### Biaxial strain in its plane as a control parameter for the density of states near the Fermi level of SrHfTe6 (single layer)

The question addressed here is the biaxial strain in its plane needed for the density of states near the Fermi level of SrHfTe6 (single layer) to reach 0.457 states/eV per atom within 0.006 states/eV per atom. It is answered by r2SCAN calculations run in GPAW. All calculations start from structures relaxed beforehand with PBEsol. Calculations are available only at 0, +1, +2 and +4 %.

The search starts at 0 %, where the result is 0.334 states/eV per atom. A value that is too low at the extreme setting of the range leaves only one direction open. The search continued with +2 % and obtained 0.391 states/eV per atom. A straight line through the previous two results crosses the target at about +4.3 %. Taking the nearest available setting, +4 %, yields 0.461 states/eV per atom. The result is close enough to 0.457 states/eV per atom to lie within the tolerance, so the search stops here.